Our task concerns CaLiAlF6 (P-31c). We look for the biaxial strain in the (0001) plane at which its minimum direct gap is 7.57 eV, within 0.01 eV. The calculations use LDA and run in SIESTA. Keep in mind how the structures were prepared. They were relaxed earlier with PBEsol. Only the following settings can be chosen for a run: -1.5, -0.75, 0, +0.75 and +1.5 %.

Our starting point is +0.75 %. There the calculation gives 7.52 eV. The value falls short of the target. To learn which way to go, we need another point. At -0.75 % we obtain 7.61 eV. From the last two runs, a linear estimate gives about -0.08 %. The nearest available setting is 0 %. It yields 7.57 eV. That is what we wanted. The target of 7.57 eV is reached within the tolerance, and the search ends after three runs.